## Biaxial strain in the (001) plane and the volume per atom of ZnGeN2 (Pna2_1)

At which biaxial strain in the (001) plane does the volume per atom of ZnGeN2 (Pna2_1) reach 11.67 Å³, within 0.05 Å³? Calculations with PBEsol in GPAW answer this. Only the settings -3, -1.5, 0, +1.5 and +3 % are available for runs.

At +3 %, the first run yields 11.89 Å³. A value that is too high calls for a change of setting. Since stretching a crystal usually gives it more volume, the change went toward 0 %. This gave 11.38 Å³. Drawing a straight line through the last two results gives about +1.7 %. The run at +1.5 %, the nearest setting, yields 11.64 Å³. This is close enough to the target of 11.67 Å³. The search stops here.

The following table gives every run, in the order of calculation.

```
strain (%),volume per atom (Å³)
3,11.89
0,11.38
1.5,11.64
```